A target minimum direct gap among crystals of two elements

Using AM05+SOC in Elk, we calculate the minimum direct gap of 8 crystals of two elements one at a time until one lies within 0.1 eV of 0.5 eV. Before the calculations, each structure was relaxed using PBEsol.

For guidance we use the mean atomic mass, which is known for all candidates:

```
candidate,mean atomic mass (u)
MgS (zinc blende),28.2
ZnS (zinc blende),48.7
MgTe (zinc blende),76.0
PbS (zinc blende),119.6
CdS (zinc blende),72.2
ZnTe (zinc blende),96.5
CdTe (zinc blende),120.0
RbCl (rock salt),60.5
```

The search is guided by earlier results for crystals of two elements: where the mean atomic mass is higher, the minimum direct gap is mostly smaller.

1. The search begins with CdS, which gives 1.1 eV.
2. This is too high, so the next candidate has a higher mean atomic mass: ZnTe, with 96.5 u. It gives 1.0 eV.
3. The value is too high. PbS, with a higher mean atomic mass of 119.6 u, comes next and gives 1.2 eV.
4. Against expectation, PbS moved the result away from the target. The mean atomic mass alone does not decide, and the search continues. Since the value is above the target, the next choice is CdTe, whose mean atomic mass is higher at 120.0 u. The result is 0.5 eV.

The search ends with this crystal, which meets the target after four runs.